A screen of crystals that contain indium by bulk modulus

The task is to find, among 12 crystals that contain indium, one with a bulk modulus of 132.1 GPa, to within 4.0 GPa. Each candidate is calculated separately with MACE-MPA-0 in MACE. For each candidate, the formation energy is already known from previous calculations:

| candidate | structure | formation energy (eV/atom) |
|---|---|---|
| GaIn2Sb3 | I-4m2 | -0.126 |
| InCu7O4 | C2/m | -0.510 |
| Li4GaIn2As | R-3m | -0.322 |
| AlGaIn2As4 | P-42m | -0.311 |
| In6Sb3As2P | Cm | -0.012 |
| In3Pd8Sn | P-6m2 | -0.503 |
| Sc2InCuO4 | P-6m2 | -2.557 |
| GaIn4Sb5 | R3m | -0.117 |
| InNi2CuSb | P3m1 | -0.114 |
| GaInAs2 | P-4m2 | -0.278 |
| Nb3InN4 | Pm-3m | -0.461 |
| AlIn2P2N | Pm | -0.232 |

Earlier data on crystals that contain indium show a tendency that helps here. Those with a higher formation energy mostly have a lower bulk modulus, and the next candidate is chosen accordingly.

For InNi2CuSb, the first candidate, the calculated bulk modulus is 103.8 GPa.

Because this is too low, we try Li4GaIn2As, which has a lower formation energy (-0.322 eV/atom), and obtain 37.6 GPa.

With Li4GaIn2As the value moved away from the target. The formation energy is a useful guide but not a complete one, so we continue. Since the result lies below the target, we turn to a crystal with a lower formation energy. This is In3Pd8Sn, at -0.503 eV/atom, and it gives 119.8 GPa.

The last two points, on a straight line, reach the target at a formation energy near -0.530 eV/atom. The nearest candidate still untried is InCu7O4 (-0.510 eV/atom), which gives 65.7 GPa.

The result for InCu7O4 moved away from the target, against the rule of thumb, so the formation energy is not all that counts. The search continues. Since the result lies below the target, we turn to a crystal with a lower formation energy. This is Sc2InCuO4, at -2.557 eV/atom, and it gives 132.1 GPa.

This crystal is the one that was looked for, so the search ends here.